### Mean nearest-neighbour distance of SiO2 (P3_121) versus share of Si replaced by Ti: search for a target value

Runs with PBE in VASP 6.6.1 determine at which share of Si replaced by Ti the mean nearest-neighbour distance of SiO2 (P3_121) comes to 1.8199 Å, within 0.0100 Å. Only the settings 0, 33.3, 66.7 and 100 % are accessible to the calculations.

A first run at 66.7 % gives 1.7167 Å. Since the value is too low and one point gives no direction, 100 % is tried next, giving 1.8216 Å. This lies within the tolerance, and the search is complete. Between the runs, the interpolated setting for exactly 1.8199 Å is about 99.5 %.